Calculations with PET-OMat-S in UPET determine the strain along [1-100] under uniaxial stress at which InSb (wurtzite) has a volume per atom of 36.925 Å³, to within 0.020 Å³. The available settings are limited to 0, +0.8, +1.6 and +2.4 %.

The first run, at +0.8 %, gives 36.655 Å³. Stretching a crystal usually gives it more volume. With the value too low, the next run uses +1.6 % and gives 36.790 Å³. A straight line through the last two runs reaches the target at about +2.40 %. The nearest available setting, +2.4 %, gives 36.935 Å³. This is within tolerance. The search ends.